## Candidates for a given mean nearest-neighbour distance among crystals of space group P-6m2 that contain nickel

It is to be found which of 11 crystals of space group P-6m2 that contain nickel reaches a mean nearest-neighbour distance of 2.50 Å to within 0.01 Å. For this, PBEsol calculations in VASP 6.6.1 are run on one candidate at a time. Each candidate is listed below with its mean atomic mass, which was known beforehand.

```
candidate    mean atomic mass (u)
NiCuSn2                      89.9
ScNi2Se3F                    59.8
Sc2NiSnO6                    36.3
RbIn6Ni4                     91.7
LiIn3Ni6Sb3                  82.2
Co6NiAg                      65.0
In2Ni3Sn                     87.4
Co2Ni2SiGe                   56.0
Mn2CoNiGe2                   62.1
NiAuPd2Ge2                  102.3
La2AlGaNi8                   70.3
```

Among crystals of space group P-6m2 that contain nickel, a higher mean atomic mass has mostly been found together with a larger mean nearest-neighbour distance in earlier results. The choice of the next candidate is guided by this. A first calculation was made for NiAuPd2Ge2, giving 2.53 Å. The last result lies above the target, which points to a crystal with a lower mean atomic mass. RbIn6Ni4, at 91.7 u, produces 2.68 Å. Contrary to the rule of thumb, RbIn6Ni4 gave a value further from the target, which shows that the mean atomic mass does not decide the matter alone. The search was then continued. Since the result was too high, La2AlGaNi8 was chosen next for its lower mean atomic mass of 70.3 u. A value of 2.50 Å was obtained. This is the crystal that was looked for, and no further candidates are examined. In total, three runs were required.